At which biaxial strain in the (100) plane does CoNiSi4 (Pmmn) reach an in-plane stress of 4.2 GPa, within 0.9 GPa? This is answered with MACE-MPA-0 calculations in MACE. Only the settings -3, -1.5, +1.5 and +3 % are available for calculation.

A first calculation at -3 % gives -10.9 GPa. The last result was too low. The relevant physical fact is that more stretching needs more tensile stress. Accordingly, -1.5 % was chosen next. This run gave -5.1 GPa. A straight line through the last two runs reaches the target at about +0.9 %. The nearest available setting is +1.5 %, which gives 4.1 GPa. This is within the tolerance. The search is complete.